### Picking out a crystal with the right elastic constant C12 from crystals of space group I4/mmm that contain oxygen

Among 11 crystals of space group I4/mmm that contain oxygen, we look for one whose elastic constant C12 comes to 82 GPa, allowing 3 GPa either way. We calculate the elastic constant C12 with PBEsol in the unnamed plane-wave code, one crystal at a time. The following table gives one value per candidate: its formation energy, as found in earlier calculations.

| candidate | formation energy (eV/atom) |
|---|---|
| Ba2Ca3As2O2 | -1.83 |
| Ba3Y2O6 | -3.05 |
| Sr2Ti2P2OF2 | -2.46 |
| Ba8Bi4H2O | -1.16 |
| K2La2Si3O10 | -2.80 |
| Ba8As4H2O | -1.20 |
| Ba2Fe2Se2Cl2O | -1.41 |
| Ca4Bi2O | -1.57 |
| Ba3Sc2O6 | -3.14 |
| Sr2SiO4 | -2.94 |
| RbO2 | -0.83 |

Let us use what is already known about crystals of space group I4/mmm that contain oxygen. For these crystals, earlier results show that a higher formation energy mostly comes with a lower elastic constant C12, and this helps us decide which candidate to try. We begin the search with Ba8As4H2O. The result is 23 GPa. Too low, so next comes Sr2Ti2P2OF2 with a lower formation energy of -2.46 eV/atom, giving 82 GPa. We can stop here: this crystal meets the target of 82 GPa.